The task is to find the pressure at which the band gap of SrBi2O6 (P-31m) reaches 1.414 eV, within 0.007 eV. PBEsol calculations in the unnamed code provide the answer. The available runs cover 0, 3, 6, 9 and 12 GPa and no settings in between.

A first calculation at 0 GPa returns 1.311 eV.

The search opens at the extreme end of the range, and the result there is too low. That leaves settings on one side only. We run 3 GPa next and obtain 1.375 eV.

A linear estimate from the last two results points to roughly 4.8 GPa, so the next run goes to 6 GPa, the closest available setting, and returns 1.417 eV.

That result meets the tolerance, and the search ends after three runs.